## A target longitudinal speed of sound among crystals that contain aluminium

We are looking for a crystal among 13 crystals that contain aluminium whose longitudinal speed of sound is 7.8 km/s to within 0.2 km/s. The longitudinal speed of sound is calculated for one candidate after another, using SevenNet-l3i5 in SevenNet. To guide the search, we can use the mean atomic mass of each candidate, which is already known and given in the table.

| candidate | structure | mean atomic mass (u) |
|---|---|---|
| AlGaIn2Sb4 | R3m | 101.7 |
| AlGa3Pb2O8 | P1 | 55.6 |
| Y3AlN4 | Pm | 43.7 |
| LaAlGe | I4_1md | 79.5 |
| Al3AsPN | P3m1 | 33.5 |
| Al3Ga5Te2Se2S4 | P1 | 60.7 |
| Cs2AlGaS4 | C2 | 61.3 |
| AlGaIn2S5O | Cm | 50.3 |
| AlInSbN | R3m | 69.4 |
| Ti4AlN5 | R-3m | 28.8 |
| Al3Ga3PN5 | P1 | 32.6 |
| LaAlNiSb | Pmn2_1 | 86.6 |
| AlIr7 | I4/mmm | 171.6 |

A useful guide here comes from earlier results for crystals that contain aluminium. In these, a higher mean atomic mass is mostly found together with a lower longitudinal speed of sound, and we chose candidates accordingly. We start with LaAlNiSb. Its longitudinal speed of sound is 4.0 km/s. Since we are below the target, we look for a lower mean atomic mass. For Ti4AlN5 it is 28.8 u, and the result is 9.7 km/s. If the result changes linearly with the mean atomic mass through the last two points, the target lies at about 48.1 u. We therefore take AlGaIn2S5O, whose mean atomic mass of 50.3 u is the closest left, and get 4.7 km/s. From a linear estimate based on the last two results, a mean atomic mass of about 37.0 u should reach the target. The best match left is Al3AsPN, at 33.5 u, which gives 6.2 km/s. That lies below the target, so we move to Al3Ga3PN5, which has a lower mean atomic mass of 32.6 u. The calculation gives 7.4 km/s. After five runs, the search ends without a match. The results so far and the rule that guided the search indicate that the crystal we want should have a mean atomic mass between 28.8 u and 32.6 u. None of the candidates left untried falls in that range, however. The closest result came from Al3Ga3PN5, at 7.4 km/s.